# A crystal with a chosen electronic permittivity among crystals that contain sulfur

Target: an electronic permittivity of 4.59, within 0.10. The candidates are 13 crystals that contain sulfur. Their electronic permittivity is calculated one by one with r2SCAN+D4 in the unnamed plane-wave code.

Earlier calculations give the band gap of each candidate. The table lists them.

| candidate | band gap (eV) |
|---|---|
| Cs6TeSF2 (Fm-3m) | 2.64 |
| BiSI (Pnma) | 2.16 |
| Zn4SeS3 (P3m1) | 2.18 |
| Zn4SeS3 (P-43m) | 2.45 |
| Cd4SeS3 (P-43m) | 1.41 |
| LiAlS2 (P6_3/mmc) | 2.39 |
| Be2GaCuS4 (I-42m) | 2.49 |
| Mg6SeS5 (P-62m) | 3.89 |
| MgZnGaAgS4 (I-4) | 2.46 |
| LiGaS2 (I-42d) | 3.68 |
| AgGaS2 (I-42d) | 1.61 |
| K3SI (R3) | 2.24 |
| Al2TeS2 (I4_1md) | 3.11 |

Earlier results cover crystals that contain sulfur. In them, a lower electronic permittivity usually accompanies a larger band gap. That trend guides which candidate comes next.

A first calculation for Be2GaCuS4 gives 6.01. That is too high. The next candidate has a larger band gap. It is Al2TeS2, with a band gap of 3.11 eV. It gives 5.17. Drawn straight through the last two results, the line meets the target near 3.54 eV in band gap. LiGaS2 comes nearest of the rest, at 3.68 eV. The value is 4.59. This crystal is the one sought. The search ends.